Searching among crystals that contain sulfur for a given band gap

Which of 13 crystals that contain sulfur has a band gap of 1.322 eV, within 0.070 eV? The band gap is calculated with DD-RSH-CAM in the unnamed code, one candidate at a time. The structures used here are those obtained by relaxation with HSE06. Listed below is the mean atomic mass, already available, for each candidate.

```
candidate	structure	mean atomic mass (u)
ZnAg2SiSe2S2	C2	66.41
ZnCu2SiSe2S2	C2	55.33
Y2Cu2SeSO2	Imma	55.99
Y4Cu4Se3SO4	I4mm	58.92
Ga4Cu2P2SeS3	C2	53.59
CdPbS2	C2/m	95.93
ZnAu2SiSe2S2	C2	88.68
Ga2CuPS2	I-4m2	49.68
Ga2CuPSeS	C222_1	57.50
GaInCu2S4	I-4	54.98
ZnGa2CdCu2S6	P1	53.06
Y4Cu4SeS3O4	I4mm	53.06
CdPb5S6	C2/m	111.73
```

For crystals that contain sulfur, earlier results indicate that the band gap is mostly smaller where the mean atomic mass is higher. This serves as a guide.

Starting with Ga2CuPSeS, the result is 1.791 eV.

A value above the target calls for a higher mean atomic mass. The choice is ZnAg2SiSe2S2, whose mean atomic mass is 66.41 u, and its result is 2.221 eV.

The value for ZnAg2SiSe2S2 went against the rule of thumb, away from the target. This shows that the mean atomic mass does not account for everything. The search carries on. A value above the target calls for a higher mean atomic mass. The choice is CdPbS2, whose mean atomic mass is 95.93 u, and its result is 1.306 eV.

The target is reached with CdPbS2, at 1.306 eV, after three runs.